# Finding the strain along [001] under uniaxial stress that gives Al3GaAs2P2 (Pm) a chosen band gap

Our target is a band gap of 1.15 eV for Al3GaAs2P2 (Pm), with a tolerance of 0.01 eV. The setting we vary is the strain along [001] under uniaxial stress, and each run uses PBEsol+SOC in GPAW. The geometries used here come from an earlier relaxation with PBEsol. The available settings are 0, +0.8, +1.6 and +2.4 %. Calculations at any other setting cannot be requested.

We start at +2.4 % and obtain 1.00 eV.

Since the first run already sat at one end of the range and fell short, the search can only continue in one direction. The next run uses +1.6 % and returns 1.07 eV.

Fitting a straight line to the last two runs places the target at about +0.69 %. We take +0.8 %, the nearest available setting, which yields 1.12 eV.

The linear estimate from the last two runs is about +0.32 %, so the next run is at 0 %, the nearest available setting. It gives 1.15 eV.

With that, the target is reached within the tolerance and the workflow stops.